### Finding the biaxial strain in the (001) plane that gives NbCoSb (half-Heusler) its wanted Fermi velocity

Calculations with LDA in GPAW tell us at which biaxial strain in the (001) plane the Fermi velocity of NbCoSb (half-Heusler) equals 2.03 ×10⁵ m/s within 0.01 ×10⁵ m/s. Only the settings 0, +0.8, +1.6 and +2.4 % are available for a run, and the search stays within them.

Starting at 0 %, we find 2.13 ×10⁵ m/s. The search starts at the end of the available range, but the value there is too high. As a result, every remaining candidate lies on one side, and +1.6 % comes next. It yields 2.07 ×10⁵ m/s. A linear estimate gives about +2.67 %. Since +2.4 % is the nearest available setting, we run it and get 2.03 ×10⁵ m/s. With this value inside the tolerance, no further run is needed.